# Locating a chosen minimum direct gap among crystals that contain silicon

Which of 13 crystals that contain silicon has a minimum direct gap of 0.60 eV, within 0.10 eV? To find out, the minimum direct gap is calculated with vdW-DF-cx in SIESTA 5.4.2 for one candidate at a time. For the structures themselves, a prior relaxation with PBE was used.

Each candidate's mean atomic mass is known beforehand and appears in the table below.

```
candidate,mean atomic mass (u)
SiGe (Pmma),50
Mg2SiGeO6 (Cm),25
SiGe5N8 (I-4),36
SnSiO4 (C2),35
Mg2SiSnO6 (Cm),29
Si6GeSn (Cm),45
Hf3Si3N8 (P-6),52
SiC (P6_3mc),20
Zr3Si3N8 (P-6),34
HfSi2SnO8 (Pmmm),40
CaGa2Si2O8 (P-3c1),28
CaIn2Si2O8 (P-3c1),35
ZrSi3O8 (P2/m),25
```

For crystals that contain silicon, earlier results link a higher mean atomic mass to a smaller minimum direct gap in most cases. The choice of the next candidate follows this rule.

For Mg2SiSnO6, the first candidate, the calculation gives 2.29 eV. This is too high, so a crystal with a higher mean atomic mass comes next: SiGe, with 50 u. It gives 0.62 eV. Since this falls within the tolerance, the search is complete and this crystal is the answer.